Finding the pressure that gives ZnSn2O3 (P4/nmm) a wanted mean nearest-neighbour distance

We want the mean nearest-neighbour distance of ZnSn2O3 (P4/nmm) to come to 2.141 Å, within 0.001 Å, by changing the pressure. Calculations with LDA in SIESTA show when it does. Keep in mind that runs can be done at 0, 0.5, 1 and 2 GPa and nowhere in between.

Start with 0 GPa: the result is 2.153 Å. So far the result is too high. We know that pressure usually brings the atoms closer together, so we move to 0.5 GPa and get 2.150 Å. A straight line through the last two runs reaches the target at about 2.00 GPa. The nearest available setting is 2 GPa, which gives 2.140 Å. That is close enough to the target of 2.141 Å, and we are done after three runs.